Picking out one of the crystals that contain lead by its formation energy

We're looking among 10 crystals that contain lead for one with a formation energy of -0.4286 eV/atom, to within 0.1000 eV/atom. We work through them one by one, using MACE-MPA-0 in MACE 0.3.16. From earlier calculations we already know the volume per atom for every candidate. The table lists them.

| candidate | structure | volume per atom (Å³) |
|---|---|---|
| SrZr2PbO6 | Cmmm | 14.54 |
| Si2Ge3SnPbC | Pmm2 | 22.19 |
| Pb5TeSeS3 | R3m | 29.38 |
| Sr3CaTi2Pb2O12 | P-4 | 13.53 |
| ZrHf2Pb3O9 | P-3m1 | 14.62 |
| LaZrAlPbO6 | F-43m | 12.82 |
| BaNi2SiPb | I4mm | 22.48 |
| Sn4PbS5 | I4/mmm | 25.55 |
| Pb8Se5S3 | Pmm2 | 29.13 |
| ScPb2BiO6 | Amm2 | 15.37 |

In crystals that contain lead, the trend from earlier results is that the formation energy is mostly higher where the volume per atom is larger. We'll let that guide the choice. We start with LaZrAlPbO6, and its formation energy comes out at -2.9365 eV/atom. This is too low. A crystal with a larger volume per atom is next. This is Sn4PbS5, with a volume per atom of 25.55 Å³. It gives -0.4288 eV/atom. This one meets the target of -0.4286 eV/atom within the tolerance, which makes it the crystal we were after.